# Determination of the pressure that yields a prescribed minimum direct gap in Na2HgO2 (I4/mmm)

The aim is a minimum direct gap of 3.075 eV for Na2HgO2 (I4/mmm), with a tolerance of 0.010 eV. The required pressure is located by a series of HSE06@PBE calculations in GPAW 26.7.0. The geometries used here had been obtained beforehand by relaxation with PBEsol. The settings considered here are restricted to 0, 2.5, 5 and 7.5 GPa.

A first calculation at 0 GPa gives 3.196 eV.

Since the result at the outermost setting already exceeded the target, only settings on one side were left. The calculation was then repeated with 2.5 GPa, which gave 3.082 eV. The target is thus reached within the tolerance, and the search was completed after two runs.